Finding the strain along [100] under uniaxial stress that gives NbAlO4 (C2/m) its desired volume per atom

Calculations with MACE-MPA-0, performed in MACE, are used to locate the strain along [100] under uniaxial stress at which NbAlO4 (C2/m) has a volume per atom of 12.20 Å³, within 0.01 Å³. Within this study, a crystal can be computed at -2.4, -1.2, 0, +1.2 and +2.4 % only.

The search begins at 0 %, where the result is 12.31 Å³. It is well established that stretching a crystal usually gives it more volume. As the current result was too high, the setting -1.2 % was the sensible next choice, and it returned 12.25 Å³. The two latest results, joined by a straight line, suggest about -2.2 %. At -2.4 %, the closest available value, the calculation gives 12.20 Å³. With this result inside the tolerance, the search is complete after three runs.